We want a volume per atom of 8.35 Å³ for Li2O (antifluorite), within 0.02 Å³. The setting to change is the strain along [111] under uniaxial stress. All runs are PET-OMat-S calculations in UPET. The available settings are 0, +1.5, +3 and +4.5 %. Runs at any other setting are not possible.

The first setting is 0 %. It gives 8.25 Å³.
With the value too low, and knowing that stretching a crystal usually gives it more volume, we choose +1.5 %. This run gives 8.32 Å³.
Still not there. We continue in the same direction to +3 %, which gives 8.40 Å³.
No setting meets the target. The target of 8.35 Å³ lies between the results for +1.5 % and +3 %, which are neighbours. Neither result is within the tolerance. The closest is +1.5 %, with 8.32 Å³. A straight line between the two results reaches 8.35 Å³ at about +2.1 %.